Matching a required density within crystals that contain rhodium

Which of 15 crystals that contain rhodium has a density of 8.70 g/cm³, within 0.30 g/cm³? The density is calculated with PBE in GPAW for one candidate at a time.

The following table gives the known mean atomic mass of every candidate.

| candidate | mean atomic mass (u) |
|---|---|
| Li2ScNbRh4 (R-3m) | 70 |
| Al6NiRh2Ru3 (Immm) | 61 |
| MgRhAs2 (R3m) | 69 |
| RhPb2 (I4/mcm) | 172 |
| InRh2Ge3 (Fmm2) | 90 |
| HfRh3 (Cu3Au type) | 122 |
| CuRh3 (Pmmm) | 93 |
| RhRu5 (P-3m1) | 101 |
| RhRu (C2/m) | 102 |
| Al2CuRh (Heusler) | 55 |
| PdRh (WC type) | 105 |
| ScRh3B (Pm-3m) | 73 |
| TiRh (CsCl type) | 75 |
| Al4CuRh (I422) | 46 |
| NiCuRh (P3m1) | 75 |

Earlier results for crystals that contain rhodium show that those with a higher mean atomic mass mostly have a higher density. This guides the choice of candidates.

The search starts with Al6NiRh2Ru3, whose density comes out as 7.58 g/cm³.

To raise the value, the next candidate is ScRh3B, with a higher mean atomic mass of 73 u. Its result is 8.61 g/cm³.

This crystal fulfils the condition, which concludes the search.